To find the biaxial strain in the (0001) plane that gives CdPb3Se3S (R3m) a minimum direct gap of 0.408 eV within 0.005 eV, I ran a series of PBE calculations with FLEUR. I took the structures from an earlier relaxation with PBEsol. Only a fixed set of settings could be run, namely -2, -1, 0, +1 and +2 %.

At −2 %, the first calculation yielded 0.486 eV. At the extreme setting used first, the result came out too high. This left settings on one side only, and the following run, at −1 %, gave 0.457 eV. A linear estimate from the last two results puts the target near +0.7 %. I used the closest available setting, +1 %, which gave 0.409 eV. The result meets the target of 0.408 eV within the tolerance, which ended the search after three runs.